Search for a target minimum direct gap among crystals of space group P3m1 that contain nitrogen

I go through 10 crystals of space group P3m1 that contain nitrogen one by one, calculating the minimum direct gap with r2SCAN in VASP, until one is within 0.08 eV of 3.48 eV. I did not relax the structures with the method used for these numbers. They were relaxed with PBEsol first. The mean atomic mass of each candidate, known before the search:

| candidate | mean atomic mass (u) |
|---|---|
| Sc2InN3 | 41.1 |
| Y2Sc3AlN6 | 35.3 |
| ScAl3N4 | 22.7 |
| Sc2AlGa3N6 | 34.2 |
| ScGaN2 | 35.7 |
| AlGaIn4N6 | 53.3 |
| ScAlInN3 | 38.1 |
| YScAlN3 | 33.8 |
| ScGaInN3 | 45.3 |
| ScAl5N6 | 22.0 |

In earlier results for crystals of space group P3m1 that contain nitrogen, mean atomic masses and minimum direct gaps mostly move in opposite directions, a higher mean atomic mass with a smaller minimum direct gap. That guides which candidate I try.

The first crystal I calculate is AlGaIn4N6, with a minimum direct gap of 0.62 eV. Below target, so I go to ScAl3N4, with a lower mean atomic mass of 22.7 u, and get 3.46 eV. This crystal meets the target of 3.48 eV, and the search is over.